Target: an effective electron mass of 0.410 mₑ, within 0.020 mₑ. Candidates: 9 crystals that contain bismuth. Each is calculated in turn with r2SCAN+D3(BJ) in VASP 6.6.1.

From earlier calculations, the candidates have the following values of minimum direct gap.

| candidate | minimum direct gap (eV) |
|---|---|
| Bi6Te3Se4S2 (Cm) | 1.18 |
| BiTeF (P6_3mc) | 1.66 |
| BiSbI6 (P312) | 2.17 |
| Bi2TeS2 (I4_1md) | 1.47 |
| BiI3 (R-3) | 2.77 |
| Bi2Sb2Te5Se (C2/m) | 0.30 |
| BiSbTe2Se (R3m) | 0.35 |
| Bi2Sb4Te9 (Cm) | 0.42 |
| Cd3Bi2S2Cl8 (C2/m) | 3.12 |

Trend for crystals that contain bismuth: larger minimum direct gap, mostly larger effective electron mass. Used to guide the search.

The first candidate is BiI3. Its effective electron mass is 0.577 mₑ.

Too high, so the search moves to a smaller minimum direct gap. BiTeF has 1.66 eV and gives 0.290 mₑ.

A linear estimate from the last two results gives a minimum direct gap of about 2.12 eV. The nearest candidate left is BiSbI6 (2.17 eV). Result: 0.399 mₑ.

This crystal meets the target. Done.